# Screening crystals that contain germanium by maximum zone-centre phonon frequency without LO shift

A maximum zone-centre phonon frequency without LO shift of 692.7 cm⁻¹, within 20.0 cm⁻¹, is wanted from one of 11 crystals that contain germanium. Calculations with PET-OMAD-S in UPET test the candidates one after another.

From earlier calculations, the candidates have these mean nearest-neighbour distances:

\begin{tabular}{lrr}
\hline
candidate & structure & mean nearest-neighbour distance (Å) \\
\hline
Si3Ge & R3m & 2.362 \\
Zn2Ge2N3Cl3 & R3 & 2.064 \\
YGaGe & P-62m & 2.675 \\
HfSi3Ge3C & Pmm2 & 2.174 \\
Ge5Sn2Pb3 & R3m & 2.685 \\
GeSb2Te2Se2 & Imm2 & 2.714 \\
HfTiGe2O8 & Immm & 1.925 \\
Si9Ge & I-4 & 2.356 \\
WMoSi2Ge2 & P4mm & 2.621 \\
Ti4Si3Ge & P2/m & 2.607 \\
SiGeP8C4 & P-43m & 1.732 \\
\hline
\end{tabular}

Earlier results on crystals that contain germanium show mean nearest-neighbour distance and maximum zone-centre phonon frequency without LO shift moving in opposite directions in most cases. So a larger mean nearest-neighbour distance points to a lower maximum zone-centre phonon frequency without LO shift.

Zn2Ge2N3Cl3 is tried first. Its maximum zone-centre phonon frequency without LO shift is 712.9 cm⁻¹.

Since the value is too high, the next candidate has a larger mean nearest-neighbour distance. That is HfSi3Ge3C, with 2.174 Å. Its result is 680.3 cm⁻¹.

That matches the target of 692.7 cm⁻¹. The search ends here.